This entry searches 8 crystals that contain tellurium for one whose shear modulus is 18.4 GPa to within 0.4 GPa. Candidates are calculated one after another with SevenNet-0, using SevenNet. For each candidate the formation energy is already known from earlier calculations, and these values are collected in the following table.

| candidate | formation energy (eV/atom) |
|---|---|
| ZnHg2PbTe4 (Pmm2) | −0.2897 |
| Ti4TeSe3 (P-6m2) | −0.9820 |
| ZnCd2HgTe4 (P3m1) | −0.4016 |
| Cu2SnPbTe4 (I-4) | −0.2049 |
| Mg3TeS2 (P3m1) | −1.1934 |
| Zn5Te4Se (R3m) | −0.5258 |
| Sc2GeTe4 (Cccm) | −0.8378 |
| ZnSnTeSe (R3m) | −0.4526 |

For crystals that contain tellurium, earlier calculations indicate that where the formation energy is higher, the shear modulus is mostly lower. This trend steers the search.

The first candidate is ZnCd2HgTe4, with a calculated shear modulus of 10.3 GPa.

The value is too low, which points to a lower formation energy. The next choice, Zn5Te4Se at −0.5258 eV/atom, yields 16.5 GPa.

As the result is too low, the search moves to a lower formation energy and takes Sc2GeTe4 (−0.8378 eV/atom), which comes out at 18.2 GPa.

The value is close enough to the target of 18.4 GPa, so the search ends with this crystal.